Calculations with rMS-RPBEl in VASP, carried out for one candidate at a time, are used to find which of 10 crystals that contain magnesium has a band gap of 1.00 eV within 0.10 eV.

The volume per atom of every candidate is known from earlier calculations and is given in the following table.

| candidate | volume per atom (Å³) |
|---|---|
| MgCdS2 (P3m1) | 24.8 |
| MgBi2O6 (C2/m) | 14.5 |
| MgSb2O6 (C2/m) | 12.9 |
| MgSiSe3 (R-3) | 21.6 |
| Mg2SiGeSe6 (R3) | 22.4 |
| Mg2HfGeSe6 (R3) | 24.0 |
| MgP2O6 (C2/m) | 11.9 |
| Mg2Ge (antifluorite) | 22.2 |
| MgZnS2 (P3m1) | 21.8 |
| MgGeO3 (Cmcm) | 9.4 |

For crystals that contain magnesium, previous results show a smaller band gap in most cases where the volume per atom is larger. This relation directs the search.

1. Calculated first, MgGeO3 has a band gap of 2.95 eV.
2. As the result exceeds the target, the next candidate has a larger volume per atom. This is MgBi2O6, at 14.5 Å³, which gives 0.26 eV.
3. A straight line through the last two results places the target at a volume per atom of about 13.1 Å³. Of the remaining candidates, MgSb2O6 comes closest (12.9 Å³) and gives 1.58 eV.

The search ended without a match. The results so far and the rule that guided the search place the wanted crystal at a volume per atom between 12.9 Å³ and 14.5 Å³, but none of the untried candidates lies in that range. The closest result was that of MgSb2O6, at 1.58 eV.